Calculations with EAM in LAMMPS 22 Jul 2025 determine the surface energy of 12 films that contain copper, one at a time, until one comes to 1.89 J/m², within 0.04 J/m². Below is the mean nearest-neighbour distance of each candidate, taken from earlier calculations.

\begin{tabular}{lrrr}
\hline
candidate & crystal structure & film & mean nearest-neighbour distance (Å) \\
\hline
NiCu2Ag(10-10) & P-3m1 & 6.9 Å & 2.533 \\
Ni2Cu3(001) & C2/m & 8.0 Å & 2.478 \\
Al2CuAg(11-20) & P-6m2 & 4.3 Å & 2.636 \\
Co2NiCu(100) & I4/mmm & 3.4 Å & 2.487 \\
AlCuAg(11-20) & P3m1 & 7.0 Å & 2.622 \\
NiCu4Ag(010) & Cm & 5.5 Å & 2.533 \\
Al4Cu(010) & Immm & 7.7 Å & 2.605 \\
Co2Cu3(001) & Immm & 18.9 Å & 2.502 \\
Co2CuPt(110) & Pmmm & 6.3 Å & 2.522 \\
Al2Cu3(001) & C2/m & 8.6 Å & 2.509 \\
Cu3Au2(001) & C2/m & 16.7 Å & 2.568 \\
CuAu2Pt3(100) & C2/m & 17.3 Å & 2.666 \\
\hline
\end{tabular}

Among films that contain copper, a larger mean nearest-neighbour distance has mostly gone with a lower surface energy in earlier results. The search uses this to pick the next candidate.

The first candidate is NiCu4Ag(010), with a surface energy of 1.45 J/m². This is too low, so a crystal with a smaller mean nearest-neighbour distance is next: Co2NiCu(100), at 2.487 Å. It gives 1.92 J/m². The search ends with this crystal, which meets the target of 1.89 J/m² after two runs.